**Locating a chosen shear modulus within crystals that contain nickel**

Among 10 crystals that contain nickel, I searched for one whose shear modulus equals 74.8 GPa to within 2.0 GPa, using SevenNet-l3i5 calculations in SevenNet 0.13.0, one candidate at a time. For reference, the candidates and their formation energy, known from earlier calculations, are:

| candidate | structure | formation energy (eV/atom) |
|---|---|---|
| MnFe2Ni9 | P-3m1 | −0.0938 |
| TiCoNiIr | Pmmm | −0.4751 |
| MgNi2Sn | Heusler | −0.2858 |
| Al2CoNi | Cm | −0.6031 |
| Zr6In2Ni | P-62m | −0.2887 |
| Zr2HfAl3Ni3 | Amm2 | −0.6720 |
| Ni3Pd3Si2Ge | P-6 | −0.5875 |
| Ni3AuSn2 | P6/mmm | −0.1301 |
| CoNiRu2 | Pmmm | 0.1629 |
| FeCoNi | Pmm2 | −0.0296 |

Among crystals that contain nickel, a higher formation energy has mostly gone with a higher shear modulus in earlier results, and I chose candidates accordingly.

1. The shear modulus of Ni3Pd3Si2Ge, the first candidate, is 43.2 GPa.
2. To raise the result, I turned to MgNi2Sn, which has a higher formation energy of −0.2858 eV/atom. Its result is 22.0 GPa.
3. The result for MgNi2Sn moved away from the target, contrary to the rule of thumb, so the formation energy is clearly not the only factor. I continued the search from here. Since the result falls short of the target, the next candidate has a higher formation energy. I took FeCoNi (−0.0296 eV/atom) and obtained 74.1 GPa.

This crystal is therefore the one I was looking for.